# Tuning the lattice parameter a of Cs2CuBiCl6 (Fm-3m) by pressure

Target: a lattice parameter a of 10.260 Å for Cs2CuBiCl6 (Fm-3m), within 0.030 Å. Setting varied: pressure. Method: PBEsol in the unnamed plane-wave code. For this question, the choice is limited to 0, 2, 4 and 8 GPa, since those are the only settings at which runs are possible.

We start at 2 GPa. This gives 10.196 Å.

The current value is too low, and pressure usually shortens the lattice parameters. This points to 0 GPa as the next setting. The run gives 10.365 Å.

The target of 10.260 Å is bracketed by 0 GPa and 2 GPa, two neighbouring settings, and no available setting hits it within the tolerance. We report 2 GPa as the closest, at 10.196 Å. Drawing a straight line between the two results gives a crossing at about 1.2 GPa.